## Finding a target minimum direct gap among crystals of space group P3m1

We search among 13 crystals of space group P3m1 for one with a minimum direct gap of 2.642 eV. A difference of 0.100 eV is allowed. Each candidate is calculated in turn with revTPSS in VASP.

The table gives the known mean atomic mass of each candidate.

```
candidate  mean atomic mass (u)
SiC                       20.05
MgZnSe2                   61.91
LaLuO3                    72.38
Si2GeC3                   27.47
Si3SnC4                   31.38
SiSn                      73.40
Ga2AsP                    61.34
HgPbTeSe                 153.59
YSc3In4N8                 49.69
Al2CS                     24.51
RbLiSO                    35.12
Al2AsP                    39.96
In2AsP                    83.88
```

Among crystals of space group P3m1, a higher mean atomic mass mostly goes with a smaller minimum direct gap. Earlier results show this. It guides our choice. First we calculate Ga2AsP. Its minimum direct gap is 0.963 eV. Too low. We need a lower mean atomic mass, so we take SiC (20.05 u). It gives 2.693 eV. The result is close enough to 2.642 eV, and the search stops here.